Looking through crystals that contain zinc for a crystal of the right minimum direct gap

The question is which of 9 crystals that contain zinc has a minimum direct gap of 0.88 eV, within 0.09 eV. The minimum direct gap is calculated for one candidate at a time with MGGAC in VASP. The atomic positions and cell shapes were taken from a prior r2SCAN relaxation. The table below lists the mean atomic mass of each candidate, which is known in advance.

```
candidate,structure,mean atomic mass (u)
ZnSnSb2,P-4m2,106.9
Zn5Se4S,R3m,67.5
ZnGeN2,R-3m,41.5
ZnSnP2,P-4m2,61.5
Zn2SiSnO6,R3,37.4
ZnAlAsS,R3m,49.8
Zn4BeSe5,I-4,66.5
ZnSnAs2,P-4m2,83.5
Li2ZnSiS4,Pmn2_1,29.4
```

To choose the next candidate, it helps that for crystals that contain zinc a higher mean atomic mass has mostly gone with a smaller minimum direct gap in earlier results. First up is ZnGeN2, and its minimum direct gap is 2.01 eV. Since the result is too high, I moved to a crystal with a higher mean atomic mass, namely Zn4BeSe5 (66.5 u), which gives 3.21 eV. For Zn4BeSe5 the result moved away from the target, which shows that the mean atomic mass alone is not a reliable guide. Since the result is too high, I moved to a crystal with a higher mean atomic mass, namely ZnSnSb2 (106.9 u), which gives 0.71 eV. Since the result is too low, I moved to a crystal with a lower mean atomic mass, namely ZnSnAs2 (83.5 u), which gives 0.94 eV. This crystal matches the target within tolerance, which ends the search.